## Searching crystals that contain nitrogen for a target band gap

Which of 10 crystals that contain nitrogen has a band gap of 0.89 eV, within 0.09 eV? The band gap is calculated for one candidate at a time with WC in FLEUR. Structure relaxation had been done beforehand with PBEsol. The following table gives the mean atomic mass, already known, for each candidate.

```
candidate  structure  mean atomic mass (u)
LuSc2InN4       P2/m                  54.5
InBN2            R3m                  38.4
TaW2MoN4        P3m1                  87.6
HfGe5N8         R-3m                  46.7
Sc2AlN3         Imm2                  26.5
YAl2InN4        P3m1                  39.2
NbMoN2         P-3m1                  54.2
AlIn2N3        I-4m2                  49.8
ScAl2GaN4       P3m1                  28.1
HfCrN2         P-3m1                  64.6
```

Earlier results for crystals that contain nitrogen show that those with a higher mean atomic mass mostly have a smaller band gap. This guides the choice.

The first candidate is TaW2MoN4, with a band gap of 0.00 eV.

Since the value falls short of the target, we pick HfCrN2, with a lower mean atomic mass of 64.6 u. Its result is 0.00 eV.

The result lies below the target. A crystal with a lower mean atomic mass comes next, HfGe5N8 (46.7 u), and gives 0.85 eV.

The search ends with HfGe5N8, which gives 0.85 eV.